**Matching a required density of states near the Fermi level across crystals of space group P4/nmm**

To determine which of 11 crystals of space group P4/nmm has a density of states near the Fermi level of 0.33 states/eV per atom (tolerance 0.01 states/eV per atom), successive HSE06 calculations were performed in the unnamed plane-wave code, one candidate at a time. The structures were not relaxed in this step but had already been optimised with PBEsol.

The mean atomic mass, which is already known for every candidate, is listed below.

| candidate | mean atomic mass (u) |
|---|---|
| HfGeTe | 126.2 |
| Gd2BiN | 134.4 |
| LaMnGe | 88.8 |
| InBi | 161.9 |
| LaCuPO | 62.4 |
| La2BiN | 125.2 |
| NbNiGe2 | 74.2 |
| LaNiPO | 61.1 |
| BaZnPdSb2 | 110.5 |
| In2BiN | 113.2 |
| MnAlGe | 51.5 |

Earlier data for crystals of space group P4/nmm suggest that the mean atomic mass and the density of states near the Fermi level vary in opposite directions: where the mean atomic mass is higher, the density of states near the Fermi level is mostly lower. The choice of candidates followed this pattern. The first candidate, HfGeTe, gave a density of states near the Fermi level of 0.15 states/eV per atom. The result lies below the target. The next candidate, NbNiGe2, has a lower mean atomic mass (74.2 u) and gave 0.29 states/eV per atom. Fitting a straight line to the last two results suggests a mean atomic mass of roughly 59.3 u. LaNiPO, at 61.1 u, is the closest of the candidates left and gave 0.23 states/eV per atom. The result for LaNiPO moved away from the target, contrary to the rule of thumb, which indicates that the mean atomic mass is not the only factor. The search was nevertheless continued. Since the value was too low, MnAlGe was calculated next, its mean atomic mass of 51.5 u being lower. The result was 0.33 states/eV per atom. As the value lies within the tolerance, this is the crystal sought, found after four runs.